InSbSe3 (R3m): biaxial strain in the (0001) plane required for a given band gap

Target: a band gap of 0.893 eV within 0.004 eV for InSbSe3 (R3m). Variable: biaxial strain in the (0001) plane. Calculations: mBJ, VASP. All structures were first relaxed with r2SCAN+D3(BJ). Given: calculations can be carried out at -1.5, -0.75, 0 and +0.75 % and at no intermediate or further setting.

Run 1 (0 %): 0.865 eV. Below the target, with no direction known from a single run. Run 2, at -0.75 %: 0.892 eV. The result lies within the tolerance around the target 0.893 eV. The search stops after two runs.